To find which of 14 crystals that contain molybdenum has a formation energy of -0.64 eV/atom within 0.02 eV/atom, I calculated the formation energy for one candidate at a time with PBE+D3(BJ) in VASP.

Here are the volumes per atom of the candidates, taken from calculations done before:

```
candidate  structure  volume per atom (Å³)
WMo3Te2S6         Pm                 19.19
TaWMo2S8        Pmm2                 17.62
WMo3S8            Cm                 17.22
Nb3MoS8        P-6m2                 18.37
TaW2MoSe8       P3m1                 20.19
ZrMoTeO8        P3m1                 16.85
TaMoS4            Cm                 17.78
LiMo3Se6       P-3m1                 18.34
Mo3Se5S           Cm                 19.28
ReMoSe2S2        R3m                 18.29
Mo2SbTe3        P3m1                 22.13
VMoS4          P-6m2                 16.85
NbVMo2S8       P-6m2                 17.41
WMoTeS3       Pmn2_1                 19.11
```

For crystals that contain molybdenum, previous results suggest that the volume per atom and the formation energy tend to rise together. So a candidate with a larger volume per atom is likely to have a higher formation energy as well. Starting with NbVMo2S8, the result is -1.03 eV/atom. The result is below the target, so I moved to a crystal with a larger volume per atom, namely Nb3MoS8 (18.37 Å³). That gives -1.11 eV/atom. That goes against the rule of thumb: Nb3MoS8 is further from the target, so the volume per atom alone doesn't decide it. We are below the target, so I chose TaW2MoSe8, which has a larger volume per atom (20.19 Å³). The calculation gives -0.64 eV/atom. So this crystal is the one, found after three runs.